## The electron affinity of films that contain tellurium: looking for a target value

The question in this section is which of 14 films that contain tellurium has an electron affinity of 3.56 eV, to within 0.05 eV. The electron affinity was calculated one candidate at a time with PBEsol in Quantum ESPRESSO.

The following table shows the band gap of each candidate, which was obtained in earlier calculations.

| candidate | crystal structure | film | band gap (eV) |
|---|---|---|---|
| ScAlTeC(11-20) | R3m | 7.6 Å | 0.659 |
| TaBiTe4(100) | Pmn2_1 | 5.8 Å | 0.325 |
| Ge4SnTe2S3(11-20) | R3m | 8.1 Å | 0.748 |
| Cd4HgTe5(11-20) | R3m | 6.9 Å | 1.296 |
| Pb5TeSe4(11-20) | R-3m | 4.4 Å | 1.428 |
| Zn4TeSe2S(11-20) | P3m1 | 8.0 Å | 1.988 |
| Cd5Te2SeS2(11-20) | R3m | 6.5 Å | 1.490 |
| CaPbTe2(11-20) | – | 9 Å, Te at the surface | 1.394 |
| Mg2TeSe(11-20) | – | 9 Å, Se at the surface | 2.644 |
| CaTe(110) | – | 9 Å, Ca at the surface | 1.497 |
| SnPbTe2(110) | P4/mmm | 6.4 Å | 0.735 |
| CdHg4Te5(11-20) | R3m | 6.9 Å | 0.843 |
| Sb4Te3Se3(110) | P-1 | 14.0 Å | 0.326 |
| LiScTe2(11-20) | R3m | 6.9 Å | 1.069 |

Previous results indicate that, for films that contain tellurium, those with a larger band gap tend to have a smaller electron affinity. I used this to select the candidates. The calculation for SnPbTe2(110), the first candidate, gives 3.43 eV. As this is too low, a crystal with a smaller band gap was needed, and ScAlTeC(11-20), at 0.659 eV, gives 3.53 eV. As this falls within the tolerance, this crystal is the one sought, and no further crystals were examined.